Find the strain along [0001] under uniaxial stress that brings the transverse strain of Al4C3 (R-3m) to −0.124 % within 0.020 %. Calculations use PBEsol in VASP. Calculations can only be run at the following settings: -2, -1, +1 and +2 %.

Run 1 at −2 %: 0.255 %. The value so far is too high. Since a crystal that is stretched in one direction usually shrinks across it, the next setting to try is +1 %, which gives −0.120 %. That lies within the tolerance, and the search is complete after two runs.